## The pressure at which CS2 (rutile) reaches a target volume per atom

Using rVV10 in Quantum ESPRESSO 7.5, we determine the pressure at which CS2 (rutile) attains a volume per atom of 23.2 Å³, to within 0.2 Å³. We compute this quantity only at 0, 0.5, 1, 1.5 and 2 GPa.

We start at 0 GPa and obtain 25.5 Å³. Because pressure lowers the volume per atom and the present value is too high, we choose 0.5 GPa as the next setting. It gives 24.2 Å³. Drawing a straight line through the two latest results places the target at about 0.88 GPa. At the nearest setting, 1 GPa, we find 23.3 Å³. This run satisfies the tolerance and completes the search.